This page records a search among 11 crystals of space group P4/mmm that contain chlorine for a maximum zone-centre phonon frequency without LO shift of 193.64 cm⁻¹ (tolerance 10.00 cm⁻¹). Each candidate was calculated individually with SevenNet-0 as implemented in SevenNet.

Earlier calculations provide the volume per atom for every candidate, as given in the following table.

```
candidate  volume per atom (Å³)
DyY2ClO4                  17.13
Au4BrCl3                  20.21
SmY2ClO4                  17.64
Y2ScClO4                  16.16
NaAuCl2                   21.93
Li4BrCl3                  18.16
Ag6BrClO2                 18.13
LuY2ClO4                  16.68
Na4BrCl3                  22.35
TbY2ClO4                  17.25
NdY2ClO4                  17.96
```

For crystals of space group P4/mmm that contain chlorine, earlier results indicate that the maximum zone-centre phonon frequency without LO shift is mostly lower where the volume per atom is larger. The choice of candidates follows this tendency.

For DyY2ClO4, the first candidate, the calculated maximum zone-centre phonon frequency without LO shift is 541.23 cm⁻¹. The next candidate is Na4BrCl3, selected for its larger volume per atom of 22.35 Å³, since the previous value was too high. Its result is 200.40 cm⁻¹. The result falls within the tolerance, so this crystal is the one that was looked for, and the search ends after two runs.